**Which of the crystals that contain arsenic has the band gap I want?**

Among 10 crystals that contain arsenic, I looked for a band gap of 1.203 eV to within 0.070 eV, calculating one candidate at a time with optB86b-vdW in VASP.

Before choosing, it helps to look at the mean nearest-neighbour distance of the candidates, which earlier calculations have already supplied. The table below gathers them.

| candidate | structure | mean nearest-neighbour distance (Å) |
|---|---|---|
| AlBAs2 | P-3m1 | 2.321 |
| Ga6SbAs3P2 | P3m1 | 2.442 |
| Al6SbAs3P2 | P3m1 | 2.447 |
| AlAs | wurtzite | 2.470 |
| MgSiAs2 | I-42d | 2.440 |
| BAs | wurtzite | 2.077 |
| TaNbAsP | Imm2 | 2.558 |
| TiAs | NiAs type | 2.598 |
| BAsO4 | I-4 | 1.519 |
| In2AsP | R3m | 2.590 |

Earlier results offer a useful hint for crystals that contain arsenic. Those with a larger mean nearest-neighbour distance mostly have a smaller band gap, so I chose with that in mind.

I began with Al6SbAs3P2 and got 0.491 eV. The value is too low, so the next candidate has a smaller mean nearest-neighbour distance: MgSiAs2, at 2.440 Å, giving 1.203 eV. At 1.203 eV, MgSiAs2 hits the target. I needed two runs to get there.